Here is a search problem. Which of these 12 crystals of space group R3m has a formation energy of -1.0228 eV/atom to within 0.0500 eV/atom? We answer it with SIESTA 5.4.2 at the PBEsol level, one candidate after another.

For each candidate, the volume per atom is known from earlier calculations and is shown in the table.

```
candidate	volume per atom (Å³)
AlIn4Sb3N2	25.597
Mg4CdS5	23.425
Y2Ni3SbCl	17.973
Zn4TeSeS2	22.579
HfVSiC	13.345
KNaNb2O6	12.596
HfWSiC	14.039
GaInBiSb	33.761
Tl3AsO3	19.941
AlIn3Sb2P2	28.780
Cd4SnTeSe4	24.120
Mg2Zn3SeS4	21.572
```

Earlier results for crystals of space group R3m show that those with a larger volume per atom mostly have a higher formation energy. We use this to guide the choice. The first candidate is AlIn3Sb2P2. Its formation energy comes out as -0.0959 eV/atom. Too high a result points to a smaller volume per atom, and Mg2Zn3SeS4, at 21.572 Å³, is calculated next, yielding -0.9949 eV/atom. This crystal meets the target, and we have found it after two runs.